Find, with r2SCAN in the unnamed plane-wave code, the strain along [110] under uniaxial stress that gives AlCo (CsCl type) a product of resistivity and mean free path of 19.91 ×10⁻¹⁶ Ω m² within 0.02 ×10⁻¹⁶ Ω m². The search is restricted to the settings 0, +0.75, +1.5 and +2.25 %.

At +1.5 %: 19.84 ×10⁻¹⁶ Ω m². This is too low. To find the direction, a second run at 0 % gives 19.51 ×10⁻¹⁶ Ω m². The last step led away from the target. The other side, at +2.25 %, gives 19.91 ×10⁻¹⁶ Ω m². This is within the tolerance of the target, so the search ends.

The runs are listed below in the order in which they were made.

\begin{tabular}{lr}
\hline
strain (\%) & resistivity × mean free path (×10⁻¹⁶ Ω m²) \\
\hline
1.5 & 19.84 \\
0 & 19.51 \\
2.25 & 19.91 \\
\hline
\end{tabular}